**Screening films that contain magnesium for a specified ionisation energy**

Task: search 10 films that contain magnesium for an ionisation energy of 5.474 eV within 0.070 eV, running HSE06@PBE in GPAW 26.7.0 for one candidate at a time. A separate method, PBE, was used to relax the structures first. From earlier calculations, the candidates have the following values of band gap.

```
candidate         crystal structure    film  band gap (eV)
MgSiSb2(010)                 Pna2_1   4.5 Å           1.41
MgCdTe2(11-20)                  R3m   4.6 Å           3.05
Mg2Ge(111)             antifluorite  14.8 Å           0.86
MgZn2CdO4(11-20)               P3m1   5.0 Å           3.00
MgSnP2(110)                   I-42d   8.4 Å           1.80
MgO(11-20)                 P6_3/mmc   8.8 Å           4.55
Mg5CdO6(100)                   C2/m  13.9 Å           2.55
Mg2ZnSi3N6(010)                  Cm  13.8 Å           2.51
MgF2(100)                    rutile   4.7 Å           8.57
MgSn2O3(010)                 P2_1/m   4.0 Å           3.44
```

Guide: in earlier results for films that contain magnesium, the ionisation energy is mostly higher where the band gap is larger.

The search begins with MgO(11-20), giving 6.589 eV.

Since the value is too high, MgSn2O3(010) follows, its band gap being smaller at 3.44 eV. It yields 5.603 eV.

By a straight line through the last two points, the target needs a band gap near 3.29 eV. MgCdTe2(11-20), with 3.05 eV, is closest among the rest and yields 6.149 eV.

Against the rule of thumb, MgCdTe2(11-20) lands further from the target. Clearly band gap alone does not decide, and we continue. To bring the value down, we choose a smaller band gap. Mg2ZnSi3N6(010) has 2.51 eV and gives 5.501 eV.

This is the crystal sought, found after four runs.